**Finding the strain along [010] under uniaxial stress that gives GeSnO4 (Cmmm) the wanted band gap**

The task here is to find the strain along [010] under uniaxial stress at which GeSnO4 (Cmmm) has a band gap of 2.74 eV, allowing 0.01 eV either way. The calculations use HSE06@PBE in GPAW. Before these calculations, I relaxed the crystal structures with PBEsol. For this question, I am limited to -1.2, 0, +1.2 and +2.4 %.

I begin at 0 %, which gives 2.81 eV. Since the result lies above the target and one run says nothing about the direction, I add a run at -1.2 %, which gives 2.87 eV.

From the last two runs, a straight line suggests about +1.4 %. I take +1.2 %, the nearest available setting, which gives 2.74 eV. With this I have reached 2.74 eV within the tolerance, after three runs in all.